Volume per atom of Cd7HgTe2S6 (P3m1) as a function of biaxial strain in the (0001) plane

For Cd7HgTe2S6 (P3m1), the biaxial strain in the (0001) plane is sought at which the volume per atom equals 27.27 Å³, within 0.04 Å³. Calculations with PBE+D3(BJ), carried out in SIESTA, provide the answer. Calculations can be performed only at the following settings: -1, 0, +1 and +2 %.

The initial run is made at 0 %. It gives 27.01 Å³.

The value obtained so far is too low. Since stretching a crystal usually gives it more volume, the next run is made at +1 %, which gives 27.27 Å³. It agrees with the target of 27.27 Å³ within the tolerance, which concludes the search.